## Selection of a crystal by minimum direct gap from crystals that contain nitrogen

The task was to identify which of 15 crystals that contain nitrogen has a minimum direct gap of 1.1 eV within 0.2 eV. The minimum direct gap was computed successively for individual candidates with HSEsol in the unnamed plane-wave code. Structural relaxation had been carried out beforehand using PBEsol.

The following table gives the known mean atomic mass of each candidate.

| candidate | mean atomic mass (u) |
|---|---|
| Sc2AlN3 (P4/mmm) | 26.5 |
| NbN (I4_1md) | 53.5 |
| SiGeN2O (P2_1) | 28.9 |
| Si3N4 (P6_3/m) | 20.0 |
| KBeN (Cmce) | 20.7 |
| Si3N4 (I-43d) | 20.0 |
| NaLi2Sc3N3Cl3 (Cm) | 26.7 |
| YSc2In2N5 (C2/m) | 47.8 |
| Al2GaN3 (P3m1) | 27.6 |
| Hf3Ge3N8 (Imm2) | 61.8 |
| ScInN2 (R-3m) | 46.9 |
| ScGa2In3N6 (Cm) | 51.1 |
| ScGaN2 (P3m1) | 35.7 |
| Sc3Al2InN6 (P3m1) | 32.3 |
| InN (wurtzite) | 64.4 |

Among crystals that contain nitrogen, a higher mean atomic mass has mostly been found together with a smaller minimum direct gap in earlier results, and the selection of candidates was guided accordingly.

1. The first candidate, ScGaN2, gives a minimum direct gap of 3.4 eV.
2. Since the result is too high, NbN, whose mean atomic mass is higher at 53.5 u, was calculated next, giving 1.2 eV.

As this value matches the target within the tolerance, the search ends with this crystal, after two runs in total.